Crystals of space group I-42d screened by maximum atomic spin moment

This search looked for a crystal among 8 crystals of space group I-42d whose maximum atomic spin moment came to 1.046 μB within 0.080 μB, calculating each candidate in turn with PBE in VASP. The mean nearest-neighbour distance of each candidate was known from earlier calculations and is listed in the table below.

| candidate | mean nearest-neighbour distance (Å) |
|---|---|
| KCoO2 | 2.073 |
| CrS2 | 2.179 |
| CoCl2 | 2.260 |
| NaCrN2 | 1.958 |
| KMnO2 | 2.108 |
| VS2 | 2.214 |
| KNiO2 | 2.074 |
| MnCdTe2 | 2.775 |

Earlier results for crystals of space group I-42d had shown that those with a larger mean nearest-neighbour distance mostly had a larger maximum atomic spin moment. This guided the choice of candidates.

The search started with CoCl2, for which the result was 2.464 μB.

This was too high, so a crystal with a smaller mean nearest-neighbour distance came next: NaCrN2, with 1.958 Å. It gave 1.054 μB.

The result matched the target of 1.046 μB within the tolerance, so this crystal was the one sought.